Which of 10 crystals of three elements has a volume per atom of 17.42 Å³, within 0.60 Å³? To find out, the volume per atom was calculated for one candidate after another with PBE in VASP.

Below is a table of the candidates with their mean atomic mass, which is already known.

```
candidate  structure  mean atomic mass (u)
ZrHf2C3        P-6m2                    81
Be2H3O          Cmmm                     6
HfSi3B2       P6/mmm                    47
Y3AlN4        P4/mmm                    44
CsTaS2         P-6m2                    94
Be3CdF        P4/mmm                    32
Sc2AgAu3      P6/mmm                   131
Zr2SbH         P-6m2                    76
V2MoS6         P-31m                    43
RuH4Cl         F-43m                    23
```

For crystals of three elements, earlier results suggest that a higher mean atomic mass usually goes with a larger volume per atom. This trend helped to decide which candidate to try next.

For the first candidate, Y3AlN4, the volume per atom is 13.57 Å³. As this is too low, a crystal with a higher mean atomic mass was needed, and Zr2SbH, at 76 u, gives 17.74 Å³. This is close enough to 17.42 Å³ to meet the tolerance, so this crystal is the one that was wanted.